Looking for the biaxial strain in the (001) plane that gives AlAs (zinc blende) the wanted in-plane stress

Looking for the biaxial strain in the (001) plane that puts the in-plane stress of AlAs (zinc blende) at 0.6 GPa to within 0.1 GPa, using PBEsol calculations in CP2K. The available settings are limited to -1, -0.5, +0.5 and +1 %, and the answer must be sought among these.

Starting point +1 %, result 1.0 GPa. +0.5 % is the next setting to try, since the current value is too high and more stretching needs more tensile stress. It comes out at 0.5 GPa. Close enough to 0.6 GPa, so we're done.